### Screening crystals that contain iron by maximum atomic spin moment

I look for a maximum atomic spin moment of 2.8 μB, within 0.1 μB, among 10 crystals that contain iron. The calculations are done with PBEsol in GPAW 26.7.0 with local orbitals, one crystal at a time. Here is the density of states near the Fermi level of each candidate, as found in earlier calculations.

```
candidate,structure,DOS within 0.2 eV of the Fermi level (states/eV per atom)
FeCo3,Cu3Au type,1.2
Fe3Sn,P6_3/mmc,0.7
Fe2BiPO6,R3m,0.4
FeRuBi2O6,C2/m,0.7
Fe2BiSbO6,R3,0.4
BiFeO3,R3c,0.6
LiFeAs,P4/nmm,0.6
FeBiI,Pmn2_1,0.8
NbFeCo3Cu3,P-4m2,0.6
LiFeSe2,P6_3mc,0.9
```

Earlier results tell me that, for crystals that contain iron, the maximum atomic spin moment mostly goes down when the density of states near the Fermi level goes up. This guides which candidate I try next. I start with FeCo3, whose maximum atomic spin moment comes out at 2.4 μB. The result is too low. The next candidate should have a lower density of states near the Fermi level, so I take LiFeSe2, with 0.9 states/eV per atom, and obtain 0.9 μB. With LiFeSe2 the value went the wrong way, contrary to the rule of thumb. Clearly the density of states near the Fermi level does not decide everything, and the search continues. Since the value lies below the target, I choose a crystal with a lower density of states near the Fermi level. This is Fe2BiSbO6 (0.4 states/eV per atom), which gives 3.5 μB. The result is too high. The next candidate should have a higher density of states near the Fermi level, so I take BiFeO3, with 0.6 states/eV per atom, and obtain 2.7 μB. The result for BiFeO3 is 2.7 μB, which meets the target of 2.8 μB after four runs.